### Finding the biaxial strain in the (001) plane that gave Ba2NbFeO6 (P4/mmm) a set in-plane stress

Calculations with PBE in VASP were used to find the biaxial strain in the (001) plane that brought the in-plane stress of Ba2NbFeO6 (P4/mmm) to 7.0 GPa, within 0.8 GPa. The runs were limited to -3, -1.5, +1.5 and +3 %. No other settings were possible.

Run 1 was made at -3 % and gave -8.5 GPa. Result too low. Because more stretching needs more tensile stress, the search moved to +1.5 %, which returned 3.8 GPa. A straight line through the last two runs reached the target at about +2.7 %. The nearest available setting was +3 %, which gave 7.0 GPa. That met the target within the tolerance. The search was closed after three runs.